Search among crystals of space group Pm for a wanted band gap

Using VASP 6.6.1 with HSEsol, the band gap was computed candidate by candidate to find which of 10 crystals of space group Pm comes to 1.20 eV within 0.10 eV. Structural relaxation had been carried out separately with r2SCAN, prior to the calculations reported here.

For each candidate, the known mean atomic mass is given in the following table.

```
candidate,mean atomic mass (u)
Cd4SeS3,78.1
Al4In2As5P,61.9
Y2ScGaN4,43.6
Si7Sn,39.4
TiV3O8,27.4
Fe2TeSe3,79.4
ZrTa3Si3Ge,98.9
SiGe5Sb8,97.5
Fe2Te3Se,95.6
TaNbSb2O10,48.4
```

Earlier results for crystals of space group Pm show that those with a higher mean atomic mass mostly have a smaller band gap. This trend guided the choice of candidates. First in line is Cd4SeS3, yielding 1.79 eV. Too high. A crystal with a higher mean atomic mass is chosen, Fe2Te3Se (95.6 u), and gives 1.07 eV. Since the value falls short, a candidate with a lower mean atomic mass comes next. That is Fe2TeSe3 (79.4 u), which gives 1.22 eV. This matches 1.20 eV within the tolerance, and the search ends with this crystal.